### Films with (100) faces that contain germanium: selection by work function

Goal: a work function of 4.61 eV, within 0.03 eV, among 15 films with (100) faces that contain germanium. Method PBEsol, program GPAW, one crystal per run. Mean nearest-neighbour distance for each candidate, from earlier calculations:

```
candidate          crystal structure                     film  mean nearest-neighbour distance (Å)
CoAuSiGe(100)                 Pmn2_1                    3.6 Å                                2.284
Mn2SiGe(100)                    P2_1                    9.1 Å                                2.353
NbReGe4(100)                    C2/m                   12.4 Å                                2.635
Hf2Si3Ge(100)                     C2                    4.4 Å                                2.508
Ba5Mg3In2Ge5(100)                  –  12 Å, In at the surface                                2.998
Si3Ge2C(100)                   I-4m2                    9.1 Å                                2.146
CoPtSiGe(100)                 Pmn2_1                    8.7 Å                                2.317
MnCoGe2(100)                    C2/m                    5.5 Å                                2.408
Pd2SiGe(100)                    P2_1                    4.9 Å                                2.458
Co2SiGe(100)                    P2_1                    8.9 Å                                2.316
Ti2Si3Ge(100)                     C2                    6.3 Å                                2.542
ZrGe(100)                  NiAs type                    7.5 Å                                2.672
HfNiGe2(100)                  Pmn2_1                    3.9 Å                                2.403
CoMoGe2(100)                    P2_1                    4.8 Å                                2.437
TaWGe4(100)                     Cmmm                    9.4 Å                                2.624
```

Earlier results for films with (100) faces that contain germanium show that a larger mean nearest-neighbour distance mostly goes with a smaller work function. This guides the choice of candidates here.

HfNiGe2(100) first. Result 4.81 eV.

Above target, so larger mean nearest-neighbour distance next: Hf2Si3Ge(100), mean nearest-neighbour distance 2.508 Å, gives 4.17 eV.

Linear estimate puts the mean nearest-neighbour distance at about 2.436 Å, so CoMoGe2(100) (2.437 Å) is next. It gives 4.78 eV.

From the last two results, linearly, target at mean nearest-neighbour distance ≈ 2.457 Å. Pd2SiGe(100) comes closest with 2.458 Å and gives 4.62 eV.

Accepted as the crystal looked for. Total: four runs.